The aim of this series of runs is to find the biaxial strain in the (010) plane at which the strain normal to the plane of CsCdI2Cl (Pmmm) reaches 0.250 %, within 0.060 %. Each run is a PBE calculation in GPAW 26.7.0. The settings available for runs are -1, -0.5, +0.5 and +1 %, and each run uses exactly one of them.

The initial run is made at +0.5 % and gives -0.281 %. The result up to here was too low. Given that a crystal that is stretched in a plane usually gets thinner across it, the appropriate next setting was -1 %, and it gave 0.594 %. Drawing a straight line through the two most recent results puts the target at about -0.41 %. The closest setting that can be used is -0.5 %, which gives 0.291 %. At -0.5 % the calculation gives 0.291 %, close enough to 0.250 %, and the search ends after three runs.

The runs described above are summarised in the table that follows, listed in the order in which they were run.

| strain (%) | normal strain (%) |
|---|---|
| 0.5 | -0.281 |
| -1 | 0.594 |
| -0.5 | 0.291 |